The question for this part of the work was at what share of Sn replaced by Al the density of V3Sn (Pm-3n) comes to 7.16 g/cm³, within 0.10 g/cm³. We answered it with PBEsol calculations in the unnamed plane-wave code. Our runs are restricted to 0, 25, 50, 75 and 100 %, which means any answer must come from among these points.

A first run at 50 % yielded 6.66 g/cm³. Since the value was below the target and one run alone gave no indication of direction, we tried 0 % next and obtained 7.67 g/cm³. From a linear estimate based on the last two runs we expected the target at about 25 %, so we ran at 25 %, the closest setting available, and obtained 7.15 g/cm³. Since this is within the tolerance, the search was complete.

The table below lists all runs described so far, in the order in which they were made.

```json
[
  {"share replaced (%)": 50, "density (g/cm³)": 6.66},
  {"share replaced (%)": 0, "density (g/cm³)": 7.67},
  {"share replaced (%)": 25, "density (g/cm³)": 7.15}
]
```